# Setting the heat capacity at 300 K of KBr (rock salt) by means of the pressure

At what pressure does the heat capacity at 300 K of KBr (rock salt) come to 25.4 J/(K·mol of atoms), within 0.1 J/(K·mol of atoms)? Calculations with PET-OMAD-S in UPET 0.3.1 provide the answer. Only a fixed set of settings could be run, namely 0, 1.5, 3 and 6 GPa.

My first calculation was made at 0 GPa and gave 26.1 J/(K·mol of atoms). Since the first result, taken at the outermost setting, was too high, only one direction was left to explore. The next run used 3 GPa and returned 24.9 J/(K·mol of atoms).

A straight line through the last two runs reaches the target at about 1.8 GPa. The nearest available setting is 1.5 GPa, and it gave 25.4 J/(K·mol of atoms). This is within the tolerance, so the search ended there after three runs.

I list the runs here in the order in which they were performed.

| pressure (GPa) | isobaric heat capacity at 300 K (J/(K·mol of atoms)) |
|---|---|
| 0 | 26.1 |
| 3 | 24.9 |
| 1.5 | 25.4 |